We look for the pressure that brings the maximum zone-centre phonon frequency without LO shift of Mg3Sb2 (P-3m1) to 263.1 cm⁻¹ (tolerance 0.7 cm⁻¹), calculating with PBEsol in Quantum ESPRESSO. Only the settings 0, 1, 2 and 3 GPa are available for runs.

At 0 GPa, the calculation gives 248.4 cm⁻¹. 2 GPa is tried next and gives 258.1 cm⁻¹. It was the only direction left, because the first run used an extreme setting and its value was too low.

A straight line through the last two runs reaches the target at about 3.0 GPa. The nearest available setting is 3 GPa, which gives 262.7 cm⁻¹. This is within the tolerance, so the search ends.